### Dependence of the lattice parameter c of GaSb (wurtzite) on share of Sb replaced by Te

At what share of Sb replaced by Te does the lattice parameter c of GaSb (wurtzite) equal 7.1123 Å to within 0.0040 Å? This is determined by PET-MAD-S 1.6+D3(BJ) calculations in UPET 0.3.1. Calculations are available only at the following settings: 0, 5.56, 12.5 and 25 %.

A first calculation at 25 % returns 7.2412 Å. An extreme setting was used first and gave a value above the target. The search is thus confined to the settings on the opposite side, of which 5.56 % is taken next. It yields 7.1107 Å. With this result the target of 7.1123 Å is reached within the tolerance, and the search stops.